This entry documents a search among 9 crystals that contain zinc for an effective electron mass of 0.08 mₑ (tolerance 0.01 mₑ), evaluating candidates individually with MS2 in VASP 6.6.1. The geometries used here were obtained from an earlier relaxation with r2SCAN.

The minimum direct gap of each candidate is known from earlier calculations and is listed below.

\begin{tabular}{lrr}
\hline
candidate & structure & minimum direct gap (eV) \\
\hline
Zn6Te4SeS & C222 & 1.323 \\
ZnCd6Te6Se & Cm & 0.910 \\
Zn3Te2Se & Imm2 & 1.340 \\
Zn2SiGeP4 & Pc & 1.721 \\
Zn2SeS & Cm & 2.022 \\
Zn2SeS & P3m1 & 1.801 \\
Zn4Te3Se & P-4m2 & 1.361 \\
Zn5HgTe6 & Cm & 1.038 \\
Zn4Te2SeS & P3m1 & 0.596 \\
\hline
\end{tabular}

For crystals that contain zinc, earlier results indicate that minimum direct gap and effective electron mass mostly rise together. Candidates with a larger minimum direct gap are therefore expected to have a larger effective electron mass.

The first candidate is Zn4Te3Se, with an effective electron mass of 0.11 mₑ. To bring the result down, a crystal with a smaller minimum direct gap is chosen, namely Zn6Te4SeS at 1.323 eV, and it yields 0.12 mₑ. For Zn6Te4SeS, the value departed from the target against expectation, which indicates that the minimum direct gap is not the only relevant factor. As the result exceeds the target, the next candidate should have a smaller minimum direct gap. Zn5HgTe6, with 1.038 eV, yields 0.08 mₑ. This value lies within the tolerance, which identifies the crystal sought. The search stops after three runs.